## Screening crystals of space group Pm for a prescribed minimum direct gap

The question to be answered is which of 13 crystals of space group Pm has a minimum direct gap of 4.7 eV, within 0.1 eV. The minimum direct gap is calculated for one candidate at a time with HSE06@PBE in GPAW. The crystal structures had been relaxed with PBE before these calculations were made.

The search is guided by the mean atomic mass, which is known for each candidate and given in the table below.

| candidate | mean atomic mass (u) |
|---|---|
| CdSnO2 | 65.8 |
| In3BP4 | 59.9 |
| Mg3Zn5Te8 | 88.8 |
| Al2In2CdHgO8 | 51.8 |
| Si2Ge3PbN8 | 42.4 |
| Na2SbH2Cl | 34.2 |
| KLiH2O2 | 13.3 |
| AlGaIn2P4 | 56.3 |
| Li6MoSiO8 | 18.4 |
| Mg2ZnCdO4 | 36.3 |
| Mg3Zn5S8 | 41.0 |
| KNaH2Se2 | 37.0 |
| Mg3Zn5O8 | 33.0 |

For crystals of space group Pm, earlier results indicate that the minimum direct gap is mostly smaller where the mean atomic mass is higher. This trend is used in choosing the next candidate. For Na2SbH2Cl, taken first, the minimum direct gap comes out as 1.4 eV. Since the result falls short of the target, the next candidate should have a lower mean atomic mass. KLiH2O2 is chosen (13.3 u), and 4.8 eV is obtained. The search is concluded here, as this crystal gives the required value.